Using PET-MAD-S 1.6 in UPET 0.3.1, we search for the strain along [100] under uniaxial stress at which the volume per atom of IrCS4 (P2_1/c) equals 17.98 Å³, give or take 0.02 Å³. Since calculations could be done at -1.5, -0.75, 0, +0.75 and +1.5 % only, the question must be answered among these values.

Starting at 0 %, we find 18.09 Å³.
Because stretching a crystal usually gives it more volume and the current value is too high, the search moves to −1.5 %. The result there is 17.90 Å³.
A linear estimate based on the last two results gives about −0.87 %. The closest setting available is −0.75 %, and there the result is 17.99 Å³.
Since this is within the tolerance of the target value, the search is complete after three runs.